For MgS (rock salt), the uniaxial strain along z that brings the minimum direct gap to 3.42 eV within 0.02 eV was sought through calculations with PBEsol in the unnamed plane-wave code. Only the values -3, -2.5, -1, -0.5, 0, +0.5, +1, +1.5, +2, +2.5 and +3 % can be sampled in the calculations.

The calculation at 0 %, the first of the series, gave 3.69 eV.
The result exceeds the target. Since one run cannot indicate the direction, a further run was made at −0.5 %, which yielded 3.72 eV.
A straight line through the last two runs reaches the target at about +4.50 %. The nearest available setting, +3 %, gave 3.38 eV.
According to a straight line through the two latest results, the target lies at about +2.59 %. At +2.5 %, the nearest possible setting, 3.43 eV was obtained.
This result is within the tolerance, so the search was concluded.